At which biaxial strain in the (001) plane does the band gap of GeO2 (rutile) reach 1.32 eV, within 0.02 eV? We answer this with PBE+D2 calculations in Quantum ESPRESSO. The structures used here come from a prior relaxation with PBE. The calculations are limited to a fixed set of settings, namely -3, -1.5, 0, +1.5 and +3 %.

A first calculation at -3 % yields 1.48 eV. Next came 0 %, which gave 1.18 eV. It was chosen because the first run, made at the outermost setting, had produced a value that was too high, leaving only the settings on one side.

A straight line through the last two runs reaches the target at about -1.4 %. The nearest available setting is -1.5 %, which gives 1.31 eV. This meets the tolerance, and the search ends here, having taken three runs in total.